## Finding the biaxial strain in the (0001) plane that gives GeSn (R3m) a target density

The question is which biaxial strain in the (0001) plane brings the density of GeSn (R3m) to 5.47 g/cm³ within 0.01 g/cm³. I calculate this with PBEsol in VASP. Only the settings -1.6, -0.8, 0, +0.8 and +1.6 % can be calculated here.

I start at 0 %, which gives 5.54 g/cm³. The last result was too high. Since stretching a crystal usually lowers its density, the target lies toward +0.8 %, and that run gave 5.47 g/cm³. With this, the search is done. The result is within the tolerance, and it took two runs.